# Searching among crystals of two elements for a prescribed Debye temperature

Among 14 crystals of two elements, a crystal with a Debye temperature of 779 K within 30 K is sought. The candidates are calculated one after another with RPBE in VASP 6.6.1. For each candidate, the mean nearest-neighbour distance obtained in earlier calculations is given in the table below.

```
candidate           mean nearest-neighbour distance (Å)
GaP (zinc blende)                                2.4036
AlP (zinc blende)                                2.3981
GaAs (zinc blende)                               2.5149
RuSi (CsCl type)                                 2.5535
TiO2 (rutile)                                    1.9710
WN2 (P-6m2)                                      1.6551
RuSb2 (Pnnm)                                     2.6649
ScN (rock salt)                                  2.2761
AlN (rock salt)                                  2.0458
TiRu (CsCl type)                                 2.6842
InSb (zinc blende)                               2.9084
SnTe (rock salt)                                 3.2378
ZrN (rock salt)                                  2.3097
AlRu (CsCl type)                                 2.6148
```

Earlier results for crystals of two elements show that those with a larger mean nearest-neighbour distance mostly have a lower Debye temperature. This trend was used to guide the choice of candidates.

A value of 423 K is found for the first candidate, GaP. To raise the result, a crystal with a smaller mean nearest-neighbour distance is selected: TiO2 (1.9710 Å). Its calculation yields 763 K. This crystal meets the target within the tolerance and is thus the one being looked for.